At which share of Se replaced by S does the heat capacity at 300 K of CdSe (wurtzite) come to 23.15 J/(K·mol of atoms), within 0.05 J/(K·mol of atoms)? Calculations with PBEsol in VASP answer this. The settings that can be run are 0, 25, 50, 75 and 100 %, and nothing in between.

The first run, at 50 %, gives 23.65 J/(K·mol of atoms).

The value is too high. One run alone does not tell the direction, so we try 100 % next and get 23.16 J/(K·mol of atoms). Since this is within the tolerance, no further runs are needed. In total the search took two runs.